Using LDA in CP2K, we calculate the effective hole mass of 13 crystals of space group Pm one after another until one reaches 0.53 mₑ within 0.03 mₑ.

For each candidate, the minimum direct gap is known from earlier calculations and appears in the table below.

<table>
<tr><th>candidate</th><th>minimum direct gap (eV)</th></tr>
<tr><td>MgScGaSnN4</td><td>1.44</td></tr>
<tr><td>Zr3TiSe2O6</td><td>0.96</td></tr>
<tr><td>Ga4Te2SeS</td><td>0.56</td></tr>
<tr><td>Ga8Se7S</td><td>0.80</td></tr>
<tr><td>AlGa5As6</td><td>0.63</td></tr>
<tr><td>Sc2GaAsN4</td><td>1.26</td></tr>
<tr><td>Sb4Se3S3</td><td>0.92</td></tr>
<tr><td>YAlGa2P4</td><td>1.13</td></tr>
<tr><td>ZnCd2HgS4</td><td>0.59</td></tr>
<tr><td>GeSnS2</td><td>0.63</td></tr>
<tr><td>Al2GaBN4</td><td>3.98</td></tr>
<tr><td>TiCdH2O4</td><td>2.45</td></tr>
<tr><td>Mo2SeS3</td><td>1.50</td></tr>
</table>

For crystals of space group Pm, earlier results link a larger minimum direct gap to a larger effective hole mass in most cases, which directs the search.

The first candidate, Sc2GaAsN4, gives 1.23 mₑ. Since the result is too high, the next candidate has a smaller minimum direct gap. For ZnCd2HgS4 (0.59 eV), we obtain 0.22 mₑ. The last two results place the target at a minimum direct gap of about 0.80 eV on a straight line. Nearest among the remaining crystals is Ga8Se7S (0.80 eV), which gave 0.21 mₑ. For Ga8Se7S, the value departs from the target instead of approaching it, so minimum direct gap only partly guides the choice. We proceed with further candidates. Since the result is too low, the next candidate has a larger minimum direct gap. For YAlGa2P4 (1.13 eV), we obtain 0.80 mₑ. The straight line through the last two results meets the target at a minimum direct gap of about 0.98 eV, so Zr3TiSe2O6, with 0.96 eV, comes next. It gives 0.53 mₑ. This crystal is the one sought, and the search ends.